Identifying a candidate with the required band gap among crystals of three elements

Using VASP 6.6.1 with SCAN, the band gap is calculated for candidates from 8 crystals of three elements, one at a time, until one reaches 1.15 eV within 0.05 eV.

Earlier calculations give the following values of mean nearest-neighbour distance for the candidates.

```
candidate                  mean nearest-neighbour distance (Å)
Si2N2O (Cmc2_1)                                           1.66
ThSc3As4 (Pm-3m)                                          2.83
ScBN2 (P4/mmm)                                            2.10
BiSb6As (R3m)                                             2.85
TiPbS3 (cubic perovskite)                                 2.57
Zr2Si3C5 (P3m1)                                           1.96
Ag3AsSe3 (R3c)                                            2.48
Al2BP3 (P3m1)                                             2.17
```

In earlier work on crystals of three elements, those with a larger mean nearest-neighbour distance were mostly found to have a smaller band gap. Candidates are picked with this in mind. First to be calculated is ScBN2, with a band gap of 0.00 eV. This is too low, so a crystal with a smaller mean nearest-neighbour distance comes next: Zr2Si3C5, whose mean nearest-neighbour distance is 1.96 Å. It gives 1.13 eV. This meets the target of 1.15 eV to within tolerance, and the search among the crystals ends.